We wanted to find the strain along [110] under uniaxial stress at which SnC (zinc blende) had a density of 6.91 g/cm³, give or take 0.01 g/cm³. For that we ran PBEsol+D3(BJ) in GPAW. Only the settings -1.6, -0.8, 0, +0.8 and +1.6 % are admissible for the calculations.

The first run, at 0 %, gave 6.97 g/cm³. Since stretching a crystal usually lowers its density, and our value was too high, we went to +1.6 % next. It came out at 6.91 g/cm³. This was close enough to 6.91 g/cm³, so no further runs were needed.